This search targets a minimum direct gap of 0.708 eV, within 0.007 eV, for MgPb2TeSe2 (P-3m1). The variable is the strain along [0001] under uniaxial stress, and LDA calculations in FLEUR supply each value. Before these calculations, the crystal structures had been relaxed with PBEsol. Only the settings 0, +0.8, +1.6 and +2.4 % enter the calculations, so the answer must come from among them.

The search starts at +2.4 %, where the result is 0.796 eV. With the first run at the edge of the range and its value too high, every remaining candidate lies on one side. The search turns to +0.8 % and obtains 0.728 eV. Drawing a straight line through the two latest results puts the target near +0.33 %. At 0 %, the closest setting on offer, the result is 0.694 eV. The target of 0.708 eV falls between the results for 0 % and +0.8 %, and no setting lies between these two. Neither result is within the tolerance. The best available choice is 0 %, with 0.694 eV, while a straight line between the two results reaches the target at about +0.33 %.